### Adjusting biaxial strain in the (11-20) plane to reach a set strain normal to the plane in MgZn2Te3 (P3m1)

The aim was to find the biaxial strain in the (11-20) plane at which the strain normal to the plane of MgZn2Te3 (P3m1) reached −0.7 %, within 0.1 %. Calculations with PBEsol in VASP 6.6.1 were used to answer this. The workflow allowed runs at -1.6, -0.8, +0.8 and +1.6 % and at no other settings.

At −0.8 %, the first run gave 0.7 %. The current value was too high, and a crystal that is stretched in a plane usually gets thinner across it. Accordingly, +1.6 % was chosen as the next setting. Its run gave −1.3 %.

A straight line through the last two runs reached the target at about +0.88 %. The nearest setting available was +0.8 %, which gave −0.7 %. This value was accepted as within the tolerance, which ended the search.